Matching a wanted band gap within crystals that contain phosphorus

Search over 9 crystals that contain phosphorus for a band gap of 1.30 eV, within 0.07 eV. One PBEsol calculation per candidate, run in CP2K. Before the calculations, each structure was relaxed using r2SCAN+D3(BJ).

The table lists the mean atomic mass, known beforehand, for each candidate.

```
candidate        mean atomic mass (u)
PH2C8OF3 (P-1)                  13.47
AlPTe4 (I222)                   94.73
PH2C8SF3 (P-1)                  14.54
PTeH2C8F3 (P-1)                 20.91
PH2SeC8F3 (P-1)                 17.67
AlPSe4 (I222)                   62.31
NbPS4 (Cm)                      42.02
AlPO4 (I-42m)                   20.33
AlPS4 (I222)                    31.03
```

In earlier results for crystals that contain phosphorus, mean atomic mass and band gap mostly move in opposite directions: a higher mean atomic mass goes with a smaller band gap. The next candidate is chosen on that basis.

First candidate: PH2C8OF3, band gap 1.43 eV.

The result is too high. Moving to a higher mean atomic mass, PH2C8SF3 at 14.54 u gives 1.42 eV.

Too high, so a crystal with a higher mean atomic mass is next: PH2SeC8F3 (mean atomic mass 17.67 u). It gives 1.35 eV.

The result is close enough to 1.30 eV, and the search ends with this crystal.